Selecting a crystal with a prescribed electron affinity from films with (11-20) faces

This section searches 10 films with (11-20) faces for an electron affinity of 3.2 eV, with a tolerance of 0.1 eV. Each candidate is calculated in turn with PBE+D3 using SIESTA 5.4.2. Structural relaxation preceded these calculations and was performed with PBEsol.

Earlier calculations provide the band gap for all candidates. These values are collected below.

| candidate | crystal structure | film | band gap (eV) |
|---|---|---|---|
| Zn5Se2S3(11-20) | R3m | 5.8 Å | 2.811 |
| AlGaInSb3(11-20) | P3m1 | 8.9 Å | 0.780 |
| ZnHgTeSe(11-20) | P3m1 | 8.6 Å | 1.419 |
| ZnGeN2(11-20) | R3m | 9.5 Å | 0.390 |
| AlInO3(11-20) | R3c | 7.7 Å | 1.833 |
| Al4GaSb3P2(11-20) | R3m | 4.2 Å | 1.612 |
| AlInCdO4(11-20) | R3m | 5.0 Å | 0.993 |
| InAlN2(11-20) | P3m1 | 9.9 Å | 1.141 |
| GaAlAs2(11-20) | P3m1 | 6.0 Å | 0.880 |
| GaInP2(11-20) | P3m1 | 8.0 Å | 1.728 |

For films with (11-20) faces, earlier results indicate that the band gap and the electron affinity mostly move in opposite directions: a larger band gap tends to accompany a smaller value of electron affinity. The choice of candidates follows this. Starting with AlInCdO4(11-20), the electron affinity is found to be 4.6 eV. This result is too high, so the next candidate has a larger band gap: Zn5Se2S3(11-20), with 2.811 eV. It gives 3.2 eV. This crystal fulfils the condition, which concludes the search.